Finding the biaxial strain in the (001) plane that gives HfTi3C2N2 (Pmmm) the in-plane stress I want

Which biaxial strain in the (001) plane brings the in-plane stress of HfTi3C2N2 (Pmmm) to -2.1 GPa, within 0.4 GPa, can be answered with GFN1-xTB calculations in tblite, and that is what was done here. The calculations can only be done at -1, -0.5, +0.5 and +1 %, not at values in between.

At +0.5 %, the first result is 2.0 GPa. The value so far is too high, and since more stretching needs more tensile stress, the next setting to try is -0.5 %, which gives -2.1 GPa. This is close enough to the target of -2.1 GPa, and the search ends after two runs.